For Ga2SbAs (R3m), the question is which biaxial strain in the (10-10) plane gives a mean nearest-neighbour distance of 2.5401 Å within 0.0020 Å. It is answered with MACE-MPA-0 calculations, run in MACE. Only the settings -1, 0, +1 and +2 % are available for runs.

At +2 %, the first run yields 2.5707 Å. Here the value is too high, and stretching a crystal usually moves its atoms apart. This points to +1 % as the next setting, which yields 2.5609 Å. Drawing a straight line through the two latest points puts the target at roughly −1.1 %. At −1 %, the nearest available setting, the result is 2.5393 Å. The target, 2.5401 Å, is reached within the tolerance, so the search ends.